# Screening crystals of space group Imm2 for a given minimum direct gap

The task is to find, among 9 crystals of space group Imm2, one whose minimum direct gap is 1.469 eV to within 0.060 eV. Each candidate is calculated in turn with PBE+D4 in CP2K 2026.2.

From earlier calculations we already know the formation energy of every candidate. These values are collected in the following table.

```
candidate   formation energy (eV/atom)
Ga4PN3                          -0.126
Al2GaAs3                        -0.391
Al3AsP2                         -0.550
In3AsP2                         -0.193
B4PN3                           -0.549
P3N5                            -0.356
AlGa2SbAs2                      -0.232
AlGa2As2P                       -0.390
HgO                             -0.215
```

For crystals of space group Imm2, earlier results give a useful rule: the formation energy and the minimum direct gap mostly move in opposite directions, so a higher formation energy points to a smaller minimum direct gap. We let this guide the search.

We start with AlGa2SbAs2. Its minimum direct gap is 0.440 eV.

We fell short, so next comes Al2GaAs3, whose formation energy of -0.391 eV/atom is lower. Its result is 1.428 eV.

That is within the tolerance, so this crystal is the one we wanted.